PET-OMAD-S calculations in UPET are used to identify, among 10 crystals of space group P4_2/mmc, a crystal whose density equals 13.0 g/cm³ within 0.2 g/cm³. One candidate is calculated at a time. The following table gives the mean atomic mass of each candidate, which is known in advance.

```
candidate	mean atomic mass (u)
CuS	47.80
LiCuS	34.18
MoH	48.48
YScGaAu	100.14
LuPtBi	193.01
CuO	39.77
SrAgAs	90.14
CuSe	71.26
PdO	61.21
PtS	113.57
```

For crystals of space group P4_2/mmc, it is known from earlier results that the density is mostly higher where the mean atomic mass is higher. This relation is applied when candidates are chosen.

For CuO, chosen as the starting candidate, the density is found to be 6.2 g/cm³. Since this result is too low, a crystal with a higher mean atomic mass is selected next: LuPtBi, with 193.01 u, which gives 13.0 g/cm³. With this value, the target of 13.0 g/cm³ is reached, and this crystal was taken as the answer after two runs.